The aim was to find the share of Bi replaced by Sb at which the mean nearest-neighbour distance of YBi (rock salt) reached 3.1023 Å, within 0.0030 Å. This was determined by calculations with r2SCAN in the unnamed code. No settings other than 0, 25, 50, 75 and 100 % could be used for the runs.

The first run, at 0 %, gave 3.1606 Å. Because the opening run sat at an extreme of the range and its result exceeded the target, the search continued from the one side left open. Setting 50 % was tried next and yielded 3.1319 Å. The change was in the right direction but insufficient, so the setting was moved on to 100 %, which gave 3.1037 Å. This met the target of 3.1023 Å within the tolerance, and no further runs were made.